Target: a band gap of 1.850 eV for MgZnO2 (Pmc2_1), give or take 0.010 eV. The setting to find is the thickness of a film with (010) faces. Calculations are done with optB88-vdW in SIESTA. All structures were first relaxed with r2SCAN. The calculations here then started from them. The available settings are 5.6, 11.2, 16.8 and 22.4 Å. There are no runs at any other setting.

The first calculation, at 22.4 Å, yields 1.818 eV. Too low at an extreme setting means the search can only move one way. The next run uses 11.2 Å and returns 1.892 eV. The target lies between the results at 11.2 Å and 22.4 Å, so next is 16.8 Å, between the two. It gives 1.844 eV. That is within the tolerance, so the search stops here.

All runs so far, in the sequence in which they were made, are collected below.

| thickness (Å) | band gap (eV) |
|---|---|
| 22.4 | 1.818 |
| 11.2 | 1.892 |
| 16.8 | 1.844 |